Which of 16 crystals that contain chlorine has an effective hole mass of 0.588 mₑ within 0.100 mₑ? The effective hole mass is calculated with r2SCAN in VASP, one candidate at a time. The structures had been relaxed with PBEsol before these calculations.

The band gap of each candidate, known from earlier calculations, is listed below.

| candidate | band gap (eV) |
|---|---|
| Cs2Pb2I3Cl3 (P-4m2) | 1.9 |
| Ba2Sr2Mg2P3Cl3 (Cm) | 0.3 |
| Cs2ReCl6 (Fm-3m) | 1.8 |
| In2AuCl3 (P-3m1) | 1.3 |
| Rb3Sb2Cl9 (P321) | 2.5 |
| IClO (R-3) | 1.3 |
| CsAuI2Cl (I4/mmm) | 0.5 |
| KInBrCl (P4mm) | 3.0 |
| SnPbSb2Cl2O4 (Amm2) | 2.0 |
| Cs4ClF3 (Pm-3m) | 5.7 |
| CsSnIBrCl (Pmmm) | 1.6 |
| RbInBrCl (P4mm) | 3.0 |
| CaH2CS3Cl (C2/m) | 0.6 |
| AlCuCl4 (P-42c) | 3.1 |
| Li5AgCl6 (P-3m1) | 4.0 |
| Cs3Sb2Cl9 (P321) | 2.4 |

For crystals that contain chlorine, earlier results indicate that the effective hole mass is mostly larger where the band gap is larger. This guides the choice.

For the first candidate, Cs4ClF3, the effective hole mass is 1.617 mₑ. The value exceeds the target, so Li5AgCl6, with a smaller band gap of 4.0 eV, comes next and gives 3.617 mₑ. The result for Li5AgCl6 runs against the rule of thumb and lies further from the target, so more than the band gap matters. We continue. A smaller band gap should lower the result, so CsAuI2Cl (0.5 eV) is calculated next, giving 0.133 mₑ. This is too low, so a crystal with a larger band gap follows: In2AuCl3 (1.3 eV), which gives 0.591 mₑ. It is thus the crystal sought, identified after four runs.